We want to find the share of Si replaced by Sn at which Si3Ge3N8 (Pm) has a band gap of 1.96 eV, to within 0.10 eV, using r2SCAN calculations in the unnamed plane-wave code. Calculations are available only at the following settings: 0, 33.3, 66.7 and 100 %.

The first run, at 33.3 %, gives 2.69 eV. The value is too high, and the direction to move is not yet known, so a second run follows at 100 %. It yields 1.18 eV. The last two runs, joined by a straight line, suggest about 66 %. We therefore try 66.7 %, the nearest available setting, which gives 1.91 eV. This is within the tolerance, so the search ends here after three runs.